The density of AlFe2Sn (Heusler) as a function of biaxial strain in the (001) plane

We searched for the biaxial strain in the (001) plane that brought the density of AlFe2Sn (Heusler) to 7.93 g/cm³, to within 0.02 g/cm³, using PET-OMat-S calculations in UPET 0.3.1. Only a fixed set of settings was available for the simulations: -2, -1, 0, +1 and +2 %.

A first calculation at +2 % yielded 7.76 g/cm³. With the current value too low, the search drew on a basic fact: stretching a crystal usually lowers its density. Following it, the next run was made at 0 % and gave 7.93 g/cm³. The run at 0 % gave 7.93 g/cm³, close enough to 7.93 g/cm³, and the search ended after two runs.